A crystal with a chosen lattice parameter a from among crystals of space group Fm-3m

Which of 12 crystals of space group Fm-3m has a lattice parameter a of 8.078 Å, within 0.010 Å? We calculate the lattice parameter a one candidate at a time with PBE+U in SIESTA 5.4.2.

The table below gives the known mean atomic mass of every candidate.

```
candidate  mean atomic mass (u)
HfNiF6                     43.9
K2TaSbO6                   47.7
ZrNiF6                     33.0
Cs2NaFeF6                  45.9
Sr2HfTiO6                  49.8
TiNiF6                     27.6
Ba2ZrTiO6                  51.0
K2TaNbO6                   44.8
K2NiF6                     27.9
BaTi2SnO6                  44.8
BaSrTi2O6                  41.7
HfTiPb2O6                  73.7
```

In earlier results for crystals of space group Fm-3m, candidates with a higher mean atomic mass were mostly those with a larger lattice parameter a. This informs which one we try next.

1. Our first calculation, for HfTiPb2O6, yields 8.161 Å.
2. The value is above the target. The next candidate should have a lower mean atomic mass. Sr2HfTiO6 has 49.8 u, and it gives 8.104 Å.
3. By a linear estimate the target lies at a mean atomic mass of about 38.9 u. BaSrTi2O6 (41.7 u) is the nearest candidate left and gives 8.016 Å.
4. Fitting a straight line to the last two results gives a mean atomic mass near 47.4 u. Running K2TaSbO6, at 47.7 u, yields 8.076 Å.

This crystal fits the search, and no further candidates need to be checked.